The objective is to find, among 12 crystals of space group I-4m2, a crystal whose Debye temperature is 272.49 K within 10.00 K. Each candidate is calculated separately with PET-OMat-S in UPET.

Each candidate is listed below together with its known mean atomic mass.

| candidate | mean atomic mass (u) |
|---|---|
| Zn3SeS2 | 56.5 |
| In3AsP2 | 80.2 |
| Al2CuPSe2 | 51.1 |
| TiGa2Ag | 73.8 |
| Si4Ge2SnC3 | 41.2 |
| Sc5In2N7 | 39.5 |
| Zn5Te2S3 | 67.8 |
| GaIn2Sb2As | 103.0 |
| Ga2BAsP2 | 47.9 |
| Al2Ga2InP5 | 46.3 |
| BaFeCuAs2 | 81.3 |
| AlGa2PN2 | 37.6 |

Previous results for crystals of space group I-4m2 suggest that a higher mean atomic mass is mostly accompanied by a lower Debye temperature. The next candidate is chosen on this basis.

Starting with Ga2BAsP2, the calculation yields a Debye temperature of 443.80 K. With the result too high, a candidate with a higher mean atomic mass is selected, namely In3AsP2 at 80.2 u. It yields 268.92 K. The search is therefore complete, with this crystal as the result after two runs.